**Adjusting the strain along [001] under uniaxial stress to set the volume per atom of MgZn2O3 (Cc)**

We sought the strain along [001] under uniaxial stress at which MgZn2O3 (Cc) had a volume per atom of 11.68 Å³, within 0.01 Å³, and answered the question with PBEsol in VASP. Calculations could be performed at -4.5, -3, -1.5 and 0 %, and at these settings alone.

Starting at 0 %, the calculation gave 11.85 Å³. The current result was too high. As stretching a crystal usually gives it more volume, the setting was moved to -1.5 %, where the value came out at 11.80 Å³. The last two runs, joined by a straight line, pointed to about -5.1 %. The next run was therefore made at -4.5 %, the nearest setting available, and gave 11.68 Å³. It fell within the tolerance, so the search stopped at this point.